The volume per atom of Sc2AlN3 (I4/mmm) as a function of strain along [110] under uniaxial stress: search for the target value

At which strain along [110] under uniaxial stress does the volume per atom of Sc2AlN3 (I4/mmm) come to 10.486 Å³, within 0.008 Å³? This is answered by SevenNet-0+D3(BJ) calculations carried out in SevenNet. Runs are restricted to 0, +1, +2 and +3 %, and no other settings can be used.

Starting at +2 %, the result is 10.430 Å³.

It is known that stretching a crystal usually gives it more volume. With the current value too low, +3 % was therefore chosen next, and 10.485 Å³ was obtained.

With this, 10.486 Å³ is matched within the tolerance after two runs, and the search is closed.